Share of Mg replaced by Be as a control on the lattice parameter b of Mg3B2O6 (Pnnm)

At which share of Mg replaced by Be does the lattice parameter b of Mg3B2O6 (Pnnm) come to 4.89 Å, within 0.05 Å? Calculations with MACE-MPA-0 in MACE 0.3.16 are used to answer this. Runs are possible at 0, 33.3, 66.7, 83.3 and 100 % only, so the answer has to be one of these settings.

A first run is made at 33.3 % and gives 5.21 Å.

A second run at 0 % is needed, because the value is too high and one point alone does not show the direction. It gives 5.43 Å.

Linear estimation from the last two runs gives about 82 %. At 83.3 %, the closest setting available, the result is 4.87 Å.

This is within the tolerance, and the search ends after three runs.

Below, the runs are collected in the order in which they were performed.

| share replaced (%) | b (Å) |
|---|---|
| 33.3 | 5.21 |
| 0 | 5.43 |
| 83.3 | 4.87 |